For Ca4Mg7Zn (Amm2), the aim is a volume per atom of 26.9 Å³, within 0.1 Å³. The question is what biaxial strain in the (001) plane gets there, and MACE-MPA-0 calculations in MACE answer it. The search is confined to -1, 0, +1 and +2 %, as these are the only settings at which runs can be made.

The search opens at 0 %, with a result of 27.3 Å³.

The result so far is too high, and physics points the way: stretching a crystal usually gives it more volume. Moving accordingly to -1 % gives 26.9 Å³.

That is within the tolerance, so the search ends after two runs.